The strain normal to the plane of Zr2TiPb3O9 (Pm) depends on the biaxial strain in the (010) plane. Target: 0.71 %, tolerance 0.10 %. Each run is a MACE-MPA-0 calculation in MACE. Results can be obtained only for -1.6, -0.8, +0.8 and +1.6 %.

The first run is at +1.6 %. It gives -1.33 %. The last result was too low. The next step follows because a crystal that is stretched in a plane usually gets thinner across it. It is +0.8 %, which gives -0.66 %. A linear estimate puts the target near -0.84 %. The run at -0.8 %, the nearest available, gives 0.65 %. 0.65 % at -0.8 % is close enough to 0.71 %. The search ends after three runs.